# A wanted band gap among crystals with the spinel structure: search notes

I look among 8 crystals with the spinel structure for one with a band gap of 0.492 eV, to within 0.040 eV. Each candidate is calculated in turn with PW91 in SIESTA 5.4.2. I did not relax the structures with the method used for these numbers. They were relaxed with PBEsol first.

The mean atomic mass is already known for every candidate:

```
candidate	mean atomic mass (u)
Lu2ZnS4	77.7
Lu2CdS4	84.4
FeAl2O4	24.8
GeFe2O4	35.5
ZnFe2O4	34.4
Lu2MgS4	71.8
Mn2ZnSe4	70.2
MnRh2O4	46.4
```

In earlier results for crystals with the spinel structure, mean atomic masses and band gaps mostly rise together, a higher mean atomic mass with a larger band gap. That guides which candidate I try.

Run 1 is Mn2ZnSe4, giving 0.000 eV.

Too low, so next a crystal with a higher mean atomic mass: Lu2ZnS4, at 77.7 u. It gives 0.496 eV.

This is the crystal I was looking for, and the search ends after two runs.